# Screening films that contain bismuth by ionisation energy

The question here is which of 16 films that contain bismuth has an ionisation energy of 3.38 eV, within 0.10 eV. The ionisation energy is calculated one candidate at a time with PBEsol in SIESTA. The mean nearest-neighbour distance of each candidate is already known from earlier calculations and is listed in the table below.

```
candidate            crystal structure                    film  mean nearest-neighbour distance (Å)
Zn2Si2BiAsP2(11-20)                  –  8 Å, Bi at the surface                                2.370
CaMg2Bi2(0001)                   P-3m1                   7.6 Å                                2.938
GaInBiSb(11-20)                    R3m                   4.5 Å                                2.719
LiLaBi2(100)                    P4/nmm                   4.5 Å                                2.978
NaYBi(100)                      I4/mmm                   4.8 Å                                3.100
GaInBiAs(11-20)                   P3m1                   4.3 Å                                2.554
LaNiBi(110)               half-Heusler                   9.4 Å                                2.636
YNiBi(110)                half-Heusler                   9.0 Å                                2.648
KMg3In2Bi3(100)                      –  7 Å, In at the surface                                3.040
Al2BiAs(11-20)                     R3m                   8.6 Å                                2.545
Bi2O3(010)                      P2_1/c                   8.1 Å                                2.167
BiVO4(110)                    I4_1/amd                  10.3 Å                                1.818
KMg3Tl2Bi3(100)                      –  7 Å, Tl at the surface                                3.054
KMgBi(100)                           –   7 Å, K at the surface                                3.126
BaLaHfBiO6(001)                      –  9 Å, Bi at the surface                                2.165
Rb5Sr2Bi3(100)                  I4/mmm                  11.7 Å                                3.551
```

Among films that contain bismuth, the ionisation energy has mostly been found to decrease as the mean nearest-neighbour distance becomes larger in earlier results, so this helped decide which candidate to try next.

The search starts with Zn2Si2BiAsP2(11-20), which gives 4.03 eV. The value is too high. The next choice is therefore GaInBiAs(11-20), which has a larger mean nearest-neighbour distance of 2.554 Å, and its result is 4.85 eV. Here the rule of thumb fails, because the result for GaInBiAs(11-20) moved away from the target. The mean nearest-neighbour distance alone does not decide the outcome, so the search continues. Since the result is above the target, a crystal with a larger mean nearest-neighbour distance is chosen next. This is KMg3In2Bi3(100), whose mean nearest-neighbour distance is 3.040 Å, and it gives 4.35 eV. The result lies above the target, so Rb5Sr2Bi3(100) is tried next, as its mean nearest-neighbour distance is larger (3.551 Å). It gives 1.78 eV. The last two results give a straight line. The target lies at a mean nearest-neighbour distance of about 3.233 Å. Of the candidates left, KMgBi(100) is closest (3.126 Å). It gives 3.34 eV. This result is close enough to the target of 3.38 eV, so the search ends with this crystal after five runs.